At which biaxial strain in the (001) plane does the static permittivity of LiBeP (P4/nmm) reach 15.9, within 0.1? Calculations with PBE in VASP answer this. Results can be obtained at 0, +0.5, +1 and +1.5 % only.

The first run is at 0 % and gives 15.2. The first run used an end setting. Its result is too low. So the remaining candidates all lie on one side. The run at +1 % comes next. It yields 15.9. This matches the target of 15.9 within the tolerance. The search stops here.